We look among 11 crystals of space group P4/mmm that contain palladium for one with a bulk modulus of 58 GPa, within 3 GPa. The bulk modulus is calculated for one candidate at a time, with PET-OMat-S in UPET. Known values of mean nearest-neighbour distance from earlier calculations:

```
candidate,mean nearest-neighbour distance (Å)
Y2ZnPdSn4,3.1487
In4NiPd,2.7287
La2CuPd,3.1741
Mn2PdRh,2.6590
AuPd,2.8491
Zr2ZnPd,2.8955
Al4NiPd,2.4911
AgPd2Sn,2.8561
InPd2Sn,2.8890
InFePd6,2.7483
Y2InPdSn4,3.1686
```

Earlier results for crystals of space group P4/mmm that contain palladium show that a larger mean nearest-neighbour distance mostly goes with a lower bulk modulus. This guides the choice.

For Al4NiPd, the first candidate, the bulk modulus is 110 GPa.

Since the value is too high, we try AuPd. Its mean nearest-neighbour distance of 2.8491 Å is larger. The result is 149 GPa.

AuPd breaks the rule of thumb. Its result lies further from the target. Other factors besides mean nearest-neighbour distance matter. The search continues. Since the value is too high, we try La2CuPd. Its mean nearest-neighbour distance of 3.1741 Å is larger. The result is 58 GPa.

The result is close enough to 58 GPa, so this is the crystal looked for.